## Candidates among crystals of space group Cmm2 for a chosen transverse speed of sound

Among 11 crystals of space group Cmm2, one with a transverse speed of sound of 3.0 km/s (tolerance 0.1 km/s) is sought. The transverse speed of sound is calculated candidate by candidate using SevenNet-0 in SevenNet. Each candidate's mean nearest-neighbour distance is already known from earlier work and is given in the table below.

| candidate | mean nearest-neighbour distance (Å) |
|---|---|
| Ga3InSb2As2 | 2.59 |
| Be3CdTe2S2 | 2.30 |
| Zr3HfNb2Zn6 | 2.76 |
| TaVIr2O8 | 1.98 |
| TaVRu2O8 | 1.97 |
| ZrGeSn2O8 | 2.00 |
| Mg3CdTe2S2 | 2.59 |
| TiIr2RuO8 | 1.97 |
| Hf2TaVO8 | 2.02 |
| HfTi2NbO8 | 2.00 |
| CuSn2O3 | 2.05 |

For crystals of space group Cmm2, previous results suggest that the transverse speed of sound is mostly lower when the mean nearest-neighbour distance is larger, and the candidates are chosen with this in mind. First, Ga3InSb2As2 is calculated: 1.8 km/s. The value is below the target. The next candidate has a smaller mean nearest-neighbour distance: CuSn2O3, at 2.05 Å, which gives 1.4 km/s. Contrary to the rule of thumb, CuSn2O3 takes the value further from the target. Evidently the mean nearest-neighbour distance is not the only factor. As the result is too low, the search moves to a smaller mean nearest-neighbour distance, choosing TaVRu2O8 (1.97 Å). This gives 3.0 km/s. That matches the target of 3.0 km/s, and the search stops after three runs.